This exercise looks for a density of 8.6 g/cm³, within 0.2 g/cm³, among 13 crystals that contain arsenic. Candidates are run one after the other with PBE in Quantum ESPRESSO 7.5.

The mean atomic mass needs no new calculation. Its values for all candidates are:

| candidate | structure | mean atomic mass (u) |
|---|---|---|
| Hg2AsBr | P3m1 | 139.0 |
| MoAs2 | C2/m | 81.9 |
| GaIn2AsP2 | P3m1 | 72.7 |
| Ga4AsP2N | R3m | 53.7 |
| NaLaAsI | P4/mmm | 90.9 |
| La2AlCo2As | P4mm | 82.9 |
| Bi7As3 | Cm | 168.8 |
| Ga5AsP4 | I-4m2 | 54.7 |
| Cd2As2O7 | C2/m | 44.2 |
| In3As2P | P3m1 | 87.5 |
| AlAs | P6_3/mmc | 51.0 |
| SbAs | P4/mmm | 98.3 |
| Al3InAs4 | P-43m | 61.9 |

The search is guided by earlier results for crystals that contain arsenic: where the mean atomic mass is higher, the density is mostly higher too.

Starting with Al3InAs4, we get 4.1 g/cm³.

The result falls short of the target. We pick a crystal with a higher mean atomic mass, Bi7As3 at 168.8 u, and obtain 8.6 g/cm³.

The result matches the target of 8.6 g/cm³, so this is the crystal sought. The search ends after two runs.